**Finding the strain along [0001] under uniaxial stress that gives LaYAl2O6 (R32) a chosen density**

Our task is to find the strain along [0001] under uniaxial stress for which the density of LaYAl2O6 (R32) comes to 6.041 g/cm³, allowing a deviation of 0.008 g/cm³. The calculations are done with PET-MAD-S 1.6 in UPET. The calculations can only be run at the following settings: -2, -1, 0, +1 and +2 %.

The first run, at +1 %, gives 5.924 g/cm³.

The result so far is too low. Since stretching a crystal usually lowers its density, the next setting should lie on the side that corrects this, so we ran −1 %, which gave 6.003 g/cm³.

Drawing a straight line through the last two results, we expect the target near −2.0 %. We take the closest setting we can, −2 %, and get 6.041 g/cm³.

This result meets the target within the tolerance, so we stopped the search at this point.

To see the runs side by side, the table below gives each of them in the order it was carried out.

| strain (%) | density (g/cm³) |
|---|---|
| 1 | 5.924 |
| −1 | 6.003 |
| −2 | 6.041 |